# Crystals that contain lanthanum: crystal with a given volume per atom

We seek, among 8 crystals that contain lanthanum, one whose volume per atom is 24.096 Å³ within 0.400 Å³, calculating the volume per atom of one candidate at a time with PW91 in GPAW.

Already available for all candidates is the mean atomic mass:

```
candidate         structure  mean atomic mass (u)
LaAlO3     cubic perovskite                    43
La2O3                 P-3m1                    65
LaTe              rock salt                   133
LaYF6                  P2/m                    43
LaZn              CsCl type                   102
LaGa2                P6/mmm                    93
LaCu2                P6/mmm                    89
LaLuF6                 P2/m                    53
```

Among crystals that contain lanthanum, a higher mean atomic mass has mostly gone with a larger volume per atom in earlier results. The choice of candidate follows this trend. For LaYF6, the first candidate, the volume per atom is 16.444 Å³. Too low. Next candidate, higher in mean atomic mass: La2O3 (65 u), with 16.633 Å³. Below the target, so the choice moves to a higher mean atomic mass. LaZn (102 u) gives 26.535 Å³. A straight line through the last two results puts the target at a mean atomic mass of about 93 u. Nearest among those left: LaGa2 (93 u), which gives 24.248 Å³. This meets the target of 24.096 Å³, so the search ends with this crystal.